Calculations with PET-MAD-S 1.6, performed in UPET, are used to find the share of Cu replaced by Al that brings the distance to the site's neighbours of MgCu5S6 (Cm) to 2.2561 Å within 0.0010 Å. Runs are possible at 0, 6.67, 10 and 20 % only, and no other settings were considered.

The search is started at 10 %, which yields 2.2723 Å. This value is too high. Since a single run does not show in which direction the setting must be changed, a second calculation is performed at 20 %, which gives 2.2803 Å. The direction of the last step proved wrong. A calculation at 6.67 %, on the other side, gives 2.2703 Å. The previous step went in the right direction but not far enough. The next calculation is therefore performed further on, at 0 %, and gives 2.2558 Å. This result meets the target within the tolerance. The search was accordingly concluded, four runs having been made in all.

A complete list of the runs, arranged in the sequence in which they were carried out, is given in the table below.

```
share replaced (%),mean distance to neighbours (Å)
10,2.2723
20,2.2803
6.67,2.2703
0,2.2558
```